We look for a crystal with a minimum direct gap of 4.635 eV, give or take 0.200 eV, among 12 crystals of two elements. Each candidate is calculated in turn with SCAN+rVV10 in VASP 6.6.1.

We start from the known mean atomic mass of each candidate, listed here.

```
candidate,structure,mean atomic mass (u)
CaF2,fluorite,26.02
TiO2,P4_2/mnm,26.62
MgO,CsCl type,20.15
HfO2,P4_2/nmc,70.16
GeSe,P3m1,75.80
ZnO,wurtzite,40.69
GaSe,R3m,74.35
GaN,wurtzite,41.87
CdSe,wurtzite,95.69
AlN,rock salt,20.49
ZnTe,zinc blende,96.49
MgTe,P4_2/mnm,75.95
```

In crystals of two elements, as earlier results show, the minimum direct gap mostly decreases as the mean atomic mass becomes higher. This served as our guide in the search. The first candidate is ZnO, and its minimum direct gap comes out as 1.135 eV. To bring the value up, we take MgO, which has a lower mean atomic mass (20.15 u). This gives 4.584 eV. This is within the tolerance of the target value, so this crystal is the one we wanted and no further candidates need to be checked.